My question here is which of 9 crystals of space group P4/mmm that contain ruthenium reaches a longitudinal speed of sound of 5.8 km/s, with a tolerance of 0.1 km/s. I answered it by calculating candidates one after another with PET-OMat-S in UPET. The candidates and their known mean atomic masses are as follows.

| candidate | mean atomic mass (u) |
|---|---|
| FeRu6Sb | 98 |
| Al2NiRu | 53 |
| Ca2TiRuO6 | 33 |
| Al4Ni3Ru | 48 |
| TiCuRu2 | 78 |
| Ta4Co4NiRu | 112 |
| Al2CuRu | 55 |
| AlRu2Mo3 | 86 |
| NiCu2Ru | 72 |

Among crystals of space group P4/mmm that contain ruthenium, a higher mean atomic mass has mostly gone together with a lower longitudinal speed of sound in earlier results, and I let this guide my choice.

A first calculation, for Al4Ni3Ru, gives 6.7 km/s. The result is above the target. Moving to a higher mean atomic mass, I took TiCuRu2, at 78 u, which gives 5.8 km/s. With this, I have found the crystal sought. The search took two runs.